**Searching point defects in crystals that contain scandium for a target substitution energy**

Below, 11 point defects in crystals that contain scandium are examined one at a time until one has a substitution energy within 0.40 eV of 8.06 eV. Each substitution energy is calculated with r2SCAN+rVV10 in the unnamed plane-wave code.

For each candidate, the change in volume per atom from earlier calculations is as follows.

```json
[
  {"candidate": "YScSi2O7", "crystal structure": "C2", "defect": "Fe-doped, cell of 33 atoms", "change in volume (%)": 1.2},
  {"candidate": "Sc2O3", "crystal structure": "C2/m", "defect": "Se-doped, cell of 45 atoms", "change in volume (%)": 3.3},
  {"candidate": "SrSc2O4", "crystal structure": "Cmcm", "defect": "Bi-doped, cell of 42 atoms", "change in volume (%)": 2.5},
  {"candidate": "YScGaN3", "crystal structure": "P3m1", "defect": "Ca-doped, cell of 24 atoms", "change in volume (%)": 2.3},
  {"candidate": "ScInO3", "crystal structure": "R3c", "defect": "Ce-doped, cell of 40 atoms", "change in volume (%)": 1.4},
  {"candidate": "ScAl2In3N6", "crystal structure": "P31m", "defect": "Mg-doped, cell of 36 atoms", "change in volume (%)": -1.1},
  {"candidate": "Sc3Ga2InN6", "crystal structure": "Cm", "defect": "O-doped, cell of 24 atoms", "change in volume (%)": 0.0},
  {"candidate": "Sc3InN4", "crystal structure": "P4/mmm", "defect": "O-doped, cell of 32 atoms", "change in volume (%)": -0.2},
  {"candidate": "ScGa2InO6", "crystal structure": "R3", "defect": "Al-doped, cell of 40 atoms", "change in volume (%)": -1.9},
  {"candidate": "ScGeSbTe4", "crystal structure": "R3m", "defect": "Sn-doped, cell of 28 atoms", "change in volume (%)": -0.2},
  {"candidate": "ScTaO4", "crystal structure": "P2/c", "defect": "Pb-doped, cell of 24 atoms", "change in volume (%)": 3.5}
]
```

The choice is guided by what earlier results show for point defects in crystals that contain scandium: where the change in volume per atom is larger, the substitution energy is mostly higher as well. We start with Al-doped ScGa2InO6. Its substitution energy is 1.67 eV. Since the value falls short of the target, Ce-doped ScInO3 was taken next because of its larger change in volume per atom of 1.4 %. The result is -4.08 eV. The rule of thumb fails for Ce-doped ScInO3, whose result lies further from the target. So the change in volume per atom is not the only thing that counts. We continue the search. Since the value falls short of the target, Pb-doped ScTaO4 was taken next because of its larger change in volume per atom of 3.5 %. The result is 8.16 eV. This crystal is the one the search was for. It took three runs to find it.